### Search among crystals of space group R3 that contain oxygen for a target maximum zone-centre phonon frequency without LO shift

A crystal with a maximum zone-centre phonon frequency without LO shift of 391.70 cm⁻¹, within 7.00 cm⁻¹, is sought among 12 crystals of space group R3 that contain oxygen. One candidate at a time is calculated with MACE-MPA-0 in MACE 0.3.16. The table gives the known mean atomic mass for every candidate.

| candidate | mean atomic mass (u) |
|---|---|
| InCuGe2O6 | 42 |
| InCuSi2O6 | 33 |
| LaY2ScO6 | 46 |
| KNaTaNbO6 | 43 |
| Y2GaTlO6 | 55 |
| TiCd2GeO6 | 44 |
| Y2ScGaO6 | 39 |
| FeRuBi2O6 | 67 |
| MgSc2HfO6 | 39 |
| Ti2MnZnO6 | 31 |
| InCuSn2O6 | 51 |
| VAl3O6 | 23 |

For crystals of space group R3 that contain oxygen, earlier results link the mean atomic mass to the maximum zone-centre phonon frequency without LO shift. Those with a higher mean atomic mass mostly have a lower maximum zone-centre phonon frequency without LO shift. The search makes use of this trend.

Candidate 1 is TiCd2GeO6. Its maximum zone-centre phonon frequency without LO shift is 651.71 cm⁻¹. Too high a result calls for a higher mean atomic mass. The candidate FeRuBi2O6, at 67 u, gives 394.30 cm⁻¹. The crystal therefore meets the target. No further candidates were examined.